## Which of the films with (11-20) faces has the wanted ionisation energy

Target: an ionisation energy of 6.63 eV, within 0.06 eV. Candidates: 13 films with (11-20) faces. Each is calculated in turn with HSEsol in VASP 6.6.1. Before these calculations, all structures had been relaxed with PBE. The table below gives the band gap of every candidate. These values come from earlier calculations.

```
candidate         crystal structure                    film  band gap (eV)
PbSnS2(11-20)                  R-3m                   8.4 Å            1.7
Al2SbAs(11-20)                 P3m1                   4.2 Å            2.3
Ga4BiSbP2(11-20)                  –  8 Å, Bi at the surface            1.5
GaInSb2(11-20)                  R3m                  11.4 Å            1.0
InN(11-20)                 wurtzite                   7.1 Å            1.2
CuAgCl2(11-20)                 P3m1                   5.9 Å            3.1
InCuO2(11-20)              P6_3/mmc                   8.4 Å            1.4
AlGaPN(11-20)                   R3m                   3.5 Å            3.4
Cd2SeS(11-20)                  P3m1                   6.4 Å            2.7
Al3As2P(11-20)                 P3m1                   6.0 Å            1.0
ScInN2(11-20)                  R-3m                   6.6 Å            1.3
NaYbS2(11-20)                  R-3m                   3.9 Å            4.0
Al5As3P2(11-20)                 R3m                   8.0 Å            1.9
```

Trend for films with (11-20) faces: larger band gap, mostly higher ionisation energy. Used to guide the search.

Starting with Al3As2P(11-20) gives an ionisation energy of 5.93 eV. Too low, so the search moves to a larger band gap. Al5As3P2(11-20) has 1.9 eV and gives 6.00 eV. This is too low. The next candidate is Cd2SeS(11-20), whose band gap is larger, at 2.7 eV. It gives 6.61 eV. Cd2SeS(11-20) meets the target with 6.61 eV. The search took three runs.